To identify, among 11 films that contain nitrogen, a crystal with an ionisation energy of 5.21 eV to within 0.05 eV, PBEsol calculations in GPAW are carried out for one candidate after another.

From earlier work, the band gap is available for each of the candidates, and is collected in the following table.

| candidate | crystal structure | film | band gap (eV) |
|---|---|---|---|
| CsCSN(100) | Pnma | 4.0 Å | 4.354 |
| KCSN(010) | Pbcm | 6.6 Å | 4.320 |
| Ge15P2N18(0001) | – | 8 Å, P at the surface | 0.996 |
| Ge2PNO(010) | Cc | 9.3 Å | 1.237 |
| Al3AsN2(11-20) | P3m1 | 6.5 Å | 0.482 |
| In3As2N(100) | Imm2 | 4.0 Å | 1.551 |
| ZnSiN2(11-20) | P3m1 | 4.6 Å | 1.176 |
| NbNO(010) | P2_1/c | 7.5 Å | 0.862 |
| AlBN2(11-20) | – | 9 Å, Al at the surface | 2.736 |
| GaInAsN(11-20) | P3m1 | 7.5 Å | 0.604 |
| InN(110) | zinc blende | 14.1 Å | 0.314 |

Which candidate to try is decided with reference to films that contain nitrogen, for which earlier work shows that a larger band gap is mostly accompanied by a higher ionisation energy.

Starting with In3As2N(100), one obtains an ionisation energy of 5.28 eV. The value lies above the target, and Ge2PNO(010), whose band gap of 1.237 eV is smaller, is tried next. The result is 5.72 eV. Contrary to the rule of thumb, Ge2PNO(010) has moved away from the target, and so the band gap cannot be the only factor. We carry on with the remaining candidates. As the result exceeds the target, the next candidate should have a smaller band gap. InN(110), with 0.314 eV, yields 5.26 eV. The result agrees with the target of 5.21 eV to within the tolerance, so this crystal is the one required.